## Picking a crystal from crystals of space group P2_1/c by its band gap

Which of 8 crystals of space group P2_1/c had a band gap of 2.144 eV, within 0.090 eV? To find out, we calculated the band gap of one candidate at a time, using vdW-DF-cx in SIESTA. We already had the mean atomic mass of all candidates, as shown in the table below.

```
candidate  mean atomic mass (u)
TiO2                      26.62
SnSiO4                    35.13
CoAgP4                    48.45
Na2ZnO2                   28.67
CoAgSb4                  108.97
CoAgBi4                  167.12
CoAgAs4                   77.75
ZrHfO4                    55.62
```

Among crystals of space group P2_1/c, a higher mean atomic mass had mostly gone together with a smaller band gap in earlier results. This pattern helped us decide which candidate to try. We began with CoAgAs4 and obtained a band gap of 0.000 eV. Too low. We moved to a crystal with a lower mean atomic mass and chose TiO2, at 26.62 u. Its result was 2.142 eV. Since this matched the target of 2.144 eV closely enough, we had found the crystal we wanted.